Using r2SCAN in GPAW, we calculate the ionisation energy of 10 sheets that contain selenium one at a time until one comes to 4.84 eV, within 0.05 eV. Note for reference: the atomic positions and cells were relaxed with rev-vdW-DF2 before these calculations were run.

The band gap of each candidate is known from earlier calculations and is listed below.

\begin{tabular}{lrr}
\hline
candidate & form & band gap (eV) \\
\hline
PtSe2 & single layer & 1.5 \\
Ge2TeSe & single layer & 0.6 \\
Ge2SeS & 2 layers & 1.4 \\
WTeSe & 4 layers & 0.4 \\
Ge4Se3S & single layer & 1.4 \\
WMoTe2Se2 & single layer & 1.4 \\
GeSe & 4 layers & 1.0 \\
WSe2 & turned 180°, Se over W & 1.5 \\
GaSe & 3 layers & 1.7 \\
Pb2TeSe & single layer & 1.1 \\
\hline
\end{tabular}

In earlier results for sheets that contain selenium, candidates with a larger band gap have mostly had a higher ionisation energy, which points the search in a useful direction.

We calculate Pb2TeSe first and obtain 4.50 eV.

To bring the value up, we pick Ge2SeS, whose band gap of 1.4 eV is larger. This yields 4.82 eV.

That matches 4.84 eV within the tolerance, so this crystal is the one sought, found after two runs.